We search for the biaxial strain in the (001) plane that brings the volume per atom of Si3Ge4C (Cm) to 17.758 Å³. The tolerance is 0.050 Å³. All runs use r2SCAN in VASP. The runs are limited to -3.6, -2.4, -1.2 and 0 %.

First run: at 0 %, the value is 18.670 Å³. So far the result is too high. Since stretching a crystal usually gives it more volume, the next run uses -1.2 %. The result is 18.366 Å³. The last two runs, joined by a straight line, hit the target near -3.6 %. The closest available setting is -3.6 %, which gives 17.765 Å³. This falls within the tolerance of the target value, 17.758 Å³. The search ends after three runs.

The table gives each run in the sequence in which it was done.

\begin{tabular}{lr}
\hline
strain (\%) & volume per atom (Å³) \\
\hline
0 & 18.670 \\
-1.2 & 18.366 \\
-3.6 & 17.765 \\
\hline
\end{tabular}